At which strain along [100] under uniaxial stress does the uniaxial stress of Sr3Ru2O7 (I4/mmm) reach -2.89 GPa, within 0.50 GPa? We answer this with PBE calculations in Quantum ESPRESSO. We pick the answer from -2, -1, +1 and +2 %, because those are the only settings we can run.

We begin with -2 %, which gives -5.02 GPa. With the value too low, we turn to +1 %, because more stretching needs more tensile stress. This run gives 2.37 GPa.

A straight line through the last two points meets the target at roughly -1.1 %. At -1 %, the nearest setting, we get -2.60 GPa. That is within the tolerance, so no further runs are needed.